The question now is at which pressure the band gap of GaAs (zinc blende) reaches 0.910 eV, to within 0.030 eV. I answer it with RPBE calculations in PySCF. For the structures I relied on a prior relaxation with PBEsol, a separate method from the one behind these numbers. My calculations are limited to the following settings: 0, 2, 4 and 6 GPa.

My first calculation is at 0 GPa. It gives 0.539 eV. My first run used a setting at one end of the range, and the value came out too low. That leaves settings on one side only, so I try 2 GPa next, which gives 0.739 eV.

A straight line through the last two runs reaches the target at about 3.7 GPa. The nearest setting available is 4 GPa, which gives 0.923 eV. That meets the target 0.910 eV within the tolerance, and I stop.